Question: at which share of Mg replaced by Li does the formation energy of BaCaMg2Zn2 (Amm2) reach -0.1128 eV/atom, within 0.0020 eV/atom? Calculations with PBE in SIESTA 5.4.2 answer it. Runs are possible only at 0, 25, 50, 75 and 100 %.

The first run, at 25 %, gives -0.1167 eV/atom. The value is too low. To learn which way it moves, we run at 0 % as well and obtain -0.1267 eV/atom. The result moves further from the target, so we switch to the other side and run at 50 %. It yields -0.1122 eV/atom. This meets the target of -0.1128 eV/atom within the tolerance, and the search stops.

All runs described above appear here in the order of their execution.

| share replaced (%) | formation energy (eV/atom) |
|---|---|
| 25 | -0.1167 |
| 0 | -0.1267 |
| 50 | -0.1122 |